Question: at which share of S replaced by O does the formation energy of Sn4Te2Se3S3 (Pm) reach -0.659 eV/atom, within 0.010 eV/atom? Calculations with r2SCAN+rVV10 in VASP are used to answer it. Runs are available only at 0, 33.3, 66.7 and 100 %.

First, at 66.7 %: -0.536 eV/atom. Since the value is too high and the direction is not yet known, a second run was made at 0 %. It gives -0.369 eV/atom. The value moved away from the target. At 100 %, on the other side, it is -0.655 eV/atom. Since this is within tolerance, the search ends after three runs.